# Finding the biaxial strain in the (001) plane that gives Fe8Co5Ni3 (P2/m) the right strain normal to the plane

To settle which biaxial strain in the (001) plane yields a strain normal to the plane of -0.91 % for Fe8Co5Ni3 (P2/m), within 0.20 %, a series of PBE calculations was run in VASP. Runs are available at -1.6, -0.8, +0.8 and +1.6 % and at no other settings.

The search begins at -0.8 %, where the result is 0.95 %. It is known that a crystal that is stretched in a plane usually gets thinner across it. Since the value found so far is too high, the search shifts accordingly to +1.6 %, where the result is -1.69 %. A straight line through the last two runs reaches the target at about +0.89 %. The nearest available setting is +0.8 %, which gives -0.85 %. The result sits close enough to the target to count as a hit, and the search finishes after three runs.

For reference, all of these runs are collected here in the sequence in which they were made.

```
strain (%)  normal strain (%)
-0.8                     0.95
1.6                     -1.69
0.8                     -0.85
```